### Searching among crystals that contain lanthanum for a given minimum direct gap

Task: among 9 crystals that contain lanthanum, find one with a minimum direct gap of 4.02 eV ± 0.10 eV. Each candidate is calculated separately with PBE in Quantum ESPRESSO. The candidates and their mean nearest-neighbour distances, as obtained in earlier calculations:

\begin{tabular}{lrr}
\hline
candidate & structure & mean nearest-neighbour distance (Å) \\
\hline
CaLa4CdSe8 & I-4 & 2.9455 \\
La2ZrPbO6 & R-3 & 2.2174 \\
NaLaW2O8 & I-4 & 1.9269 \\
La2YAl3O9 & P-3m1 & 2.0429 \\
LaNbPb2O6 & Pmm2 & 2.0936 \\
NaLaTi2O6 & Amm2 & 2.0519 \\
LaY5O9 & Cm & 2.2709 \\
LaAlO3 & R-3c & 2.0385 \\
La3Si2N3O4 & Immm & 2.1046 \\
\hline
\end{tabular}

In earlier results for crystals that contain lanthanum, mean nearest-neighbour distances and minimum direct gaps mostly move in opposite directions: a larger mean nearest-neighbour distance, a smaller minimum direct gap. The selection follows this trend. Starting with La2YAl3O9, the minimum direct gap comes out at 3.50 eV. Below the target. Next is NaLaW2O8, whose mean nearest-neighbour distance is smaller at 1.9269 Å, with a result of 4.15 eV. A straight line through the last two results puts the target at a mean nearest-neighbour distance of about 1.9501 Å. Nearest among the rest is LaAlO3 (2.0385 Å), which gives 4.10 eV. The crystal fits the target 4.02 eV. The search is finished.